For Ti2SiGe (Pmmm), the pressure is sought at which the lattice parameter b equals 3.758 Å to within 0.005 Å. The lattice parameter b is calculated with PBEsol using Quantum ESPRESSO. Only the settings 0, 5, 10 and 20 GPa were available for the calculations.

The series began at 0 GPa, with a result of 3.767 Å.

It is known that pressure usually shortens the lattice parameters. As the present value is too high, the search moved to 5 GPa, which gave 3.743 Å.

The target of 3.758 Å is bracketed by the results for 0 GPa and 5 GPa, which are neighbours among the available settings. Both miss the tolerance, so no setting is accepted. The result for 0 GPa is the closest, at 3.767 Å. By linear interpolation the target would be reached at about 1.9 GPa.